Among crystals of space group Pm that contain germanium, one crystal with the wanted transverse speed of sound

Which of 11 crystals of space group Pm that contain germanium has a transverse speed of sound of 1.565 km/s, within 0.060 km/s? The transverse speed of sound is calculated with PET-OMat-S in UPET, one candidate at a time. The following table gives the volume per atom for every candidate, taken from earlier calculations.

| candidate | volume per atom (Å³) |
|---|---|
| Ir4SiGe3 | 15.7 |
| Hf2SiGeO8 | 10.8 |
| Pt2Ir2SiGe3 | 16.1 |
| ZrNiPt2Ge4 | 17.1 |
| Co3PdSi3Ge | 13.0 |
| CoPdSiGe | 14.0 |
| Si2Ge5C5 | 13.4 |
| Ni2IrSi2Ge | 13.0 |
| Co2PdIrGe4 | 14.9 |
| Ni3PtSi2Ge2 | 13.7 |
| Si3GeSn2N8 | 12.8 |

Among crystals of space group Pm that contain germanium, previous calculations indicate that a larger volume per atom usually goes with a lower transverse speed of sound. This trend informs which candidate to examine next.

1. For Ni2IrSi2Ge, the first crystal examined, the result is 2.734 km/s.
2. Since the value is too high, the next candidate should have a larger volume per atom. Ir4SiGe3, with 15.7 Å³, gives 2.336 km/s.
3. The last result lies above the target, which points to a crystal with a larger volume per atom. ZrNiPt2Ge4, at 17.1 Å³, produces 1.528 km/s.

The result identifies this crystal as the one sought, which concludes the search.